The question is which of 8 crystals that contain tin reaches a minimum direct gap of 0.292 eV, to within 0.060 eV. Each candidate is calculated separately with HSE03, using the unnamed plane-wave code. The crystal structures were relaxed beforehand with a different method, rVV10. The mean atomic mass is known for all candidates and is given below.

```
candidate  structure  mean atomic mass (u)
HfSnSe2S2       P3m1                  86.5
SnSb2Te4        R-3m                 124.7
Ge3Sn5O8          Cm                  58.7
ZnSnO2          P4mm                  54.0
SnPbO3          P4mm                  74.8
Sn4Te2SeS         Pm                 105.1
PtSnS4         P-3m1                  73.7
GeSnSe2S2       P3m1                  68.9
```

Among crystals that contain tin, a higher mean atomic mass mostly goes with a smaller minimum direct gap, as earlier results show. We use this to choose among the candidates.

Candidate 1 is Ge3Sn5O8, with a calculated minimum direct gap of 2.114 eV. The value exceeds the target, so a crystal with a higher mean atomic mass comes next. For Sn4Te2SeS, with 105.1 u, the result is 1.116 eV. Too high. Following the rule of thumb, we pick SnSb2Te4, with a higher mean atomic mass of 124.7 u. The result is 0.308 eV. No further crystals need to be checked, because this result is within the tolerance. This crystal is the one that was looked for.